**Search among crystals that contain copper for a given maximum zone-centre phonon frequency without LO shift**

Using SevenNet-l3i5 in SevenNet 0.13.0, the maximum zone-centre phonon frequency without LO shift is calculated for candidates from 11 crystals that contain copper in turn until one lies within 20.00 cm⁻¹ of 154.45 cm⁻¹. The following table gives the known mean atomic mass of each candidate.

```json
[
  {"candidate": "Cu3As (ReO3 type)", "mean atomic mass (u)": 66},
  {"candidate": "CoCuRhIr (P3m1)", "mean atomic mass (u)": 104},
  {"candidate": "Cu3AsSe3 (R3c)", "mean atomic mass (u)": 72},
  {"candidate": "Cu2SiO3 (Cmc2_1)", "mean atomic mass (u)": 34},
  {"candidate": "CuBi2O6 (P4_2/mnm)", "mean atomic mass (u)": 64},
  {"candidate": "CoCuSn8 (C222)", "mean atomic mass (u)": 107},
  {"candidate": "ZnCuTe2 (P3m1)", "mean atomic mass (u)": 96},
  {"candidate": "CrCuF4 (Cmmm)", "mean atomic mass (u)": 32},
  {"candidate": "Sc2V2CuIr (P4/mmm)", "mean atomic mass (u)": 75},
  {"candidate": "Al4CoNi2Cu (Pmmm)", "mean atomic mass (u)": 43},
  {"candidate": "AlInCu3O6 (R3m)", "mean atomic mass (u)": 39}
]
```

The candidates are crystals that contain copper. For such crystals that contain copper, earlier results link a higher mean atomic mass with a lower maximum zone-centre phonon frequency without LO shift in most cases. The choice relies on this link.

Starting with Cu3AsSe3, the result is 216.55 cm⁻¹. The value exceeds the target, so the search moves to a higher mean atomic mass. Sc2V2CuIr, at 75 u, gives 271.08 cm⁻¹. Contrary to the expected trend, Sc2V2CuIr moved the value away from the target. The mean atomic mass is therefore not the only factor, and the search goes on. To bring the value down, ZnCuTe2 is calculated next, with a higher mean atomic mass of 96 u. It yields 166.23 cm⁻¹. This is within the tolerance. The search ends after three runs with this crystal.